**Strain along [001] under uniaxial stress needed to reach a target volume per atom in TaW3 (Ama2)**

The task is to find the strain along [001] under uniaxial stress at which TaW3 (Ama2) has a volume per atom of 16.85 Å³, to within 0.01 Å³. The calculations use PBE in CP2K. The runs were limited to 0, +0.75, +1.5 and +2.25 %, and any answer has to be chosen from among these settings.

The search starts at 0 %, and the value there is 16.74 Å³. The value so far is too low. Since stretching a crystal usually gives it more volume, the next setting to try is +1.5 %, which gives 16.82 Å³. From the last two runs, a linear estimate places the target at roughly +2.06 %. The next run is at +2.25 %, the closest available setting, and yields 16.85 Å³. Since this lies within the tolerance, the search is finished.